## Finding the biaxial strain in the (001) plane that gives MnNi (CsCl type) the wanted magnetocrystalline anisotropy energy

We want the biaxial strain in the (001) plane at which MnNi (CsCl type) has a magnetocrystalline anisotropy energy of 0.029 meV/atom, within 0.002 meV/atom. The calculations for this are done with PBEsol in the unnamed code. We can only run the calculations at the following settings: -0.5, 0, +0.5 and +1 %. Values in between are not available.

Our first run is at +0.5 %. It gives 0.017 meV/atom.
Since the value is too low and we do not yet know which way to go, we add a run at +1 %, which gives 0.028 meV/atom.
Good, that lies within the tolerance of the target value. The search ends here.